Searching among crystals of space group Imm2 that contain phosphorus for a target minimum optical phonon frequency

Here we search 11 crystals of space group Imm2 that contain phosphorus for a minimum optical phonon frequency of 159.24 cm⁻¹ within 5.00 cm⁻¹. We run PET-MAD-S 1.6 calculations in UPET 0.3.1, one candidate after the other.

Before starting, it helps to look at what is already known. The volume per atom of each candidate has been calculated before and is given below.

\begin{tabular}{lr}
\hline
candidate & volume per atom (Å³) \\
\hline
Ga3SbAsP & 23.80 \\
TaNb5P6 & 15.94 \\
Ga2SbAsP2 & 24.27 \\
AlGa2As2P & 22.00 \\
Al5As2P3 & 21.45 \\
Ga2In3P5 & 23.40 \\
B3PN2 & 7.72 \\
GaB2P3 & 14.07 \\
In3SbAsP & 29.50 \\
Al2GaBi2P & 27.81 \\
Al6BAs6P & 21.20 \\
\hline
\end{tabular}

The search is guided by a trend seen in earlier results for crystals of space group Imm2 that contain phosphorus, where a larger volume per atom mostly goes with a lower minimum optical phonon frequency. The search starts at Al2GaBi2P, and the minimum optical phonon frequency we obtain is 46.74 cm⁻¹. To bring the result up, we pick a crystal with a smaller volume per atom, namely Al5As2P3 at 21.45 Å³. The calculation gives 82.99 cm⁻¹. From the last two results, a straight line suggests a volume per atom of roughly 8.07 Å³. Among the candidates still open, B3PN2 is closest with 7.72 Å³. It gives 401.54 cm⁻¹. A linear estimate from the last two results points to a volume per atom near 18.16 Å³. The closest remaining candidate is TaNb5P6 (15.94 Å³), which gives 120.07 cm⁻¹. The linear estimate gives a volume per atom of about 14.80 Å³. The nearest candidate left is GaB2P3, whose volume per atom is 14.07 Å³, and its result is 159.90 cm⁻¹. This crystal is the one we were looking for, since its result lies within the tolerance of the target.